At which biaxial strain in the (100) plane does the mean nearest-neighbour distance of HfSnO4 (Cmmm) come to 2.055 Å, within 0.001 Å? Calculations with LDA in GPAW answer this. Calculations can be run only at the following settings: -0.8, 0, +0.8 and +1.6 %.

The first run, at 0 %, gives 2.050 Å. So far the result is too low. It is known that stretching a crystal usually moves its atoms apart, and this points to +1.6 % as the next setting. That run gives 2.059 Å. A linear estimate from the last two runs puts the target at about +0.89 %. We run the nearest available setting, +0.8 %, and get 2.055 Å. This is within the tolerance, so the search ends here after three runs.